I wanted to find the biaxial strain in the (0001) plane at which SiO2 (P3_121) has a density of 2.580 g/cm³, give or take 0.010 g/cm³, and used PBEsol in VASP to get there. Runs are only possible at -1.5, 0, +1.5 and +3 %, so I'll stick to those.

First I tried -1.5 %. That gives 2.650 g/cm³. The current value is too high. I went to 0 % because stretching a crystal usually lowers its density, and that run returned 2.578 g/cm³. That meets the target within the tolerance, after two runs.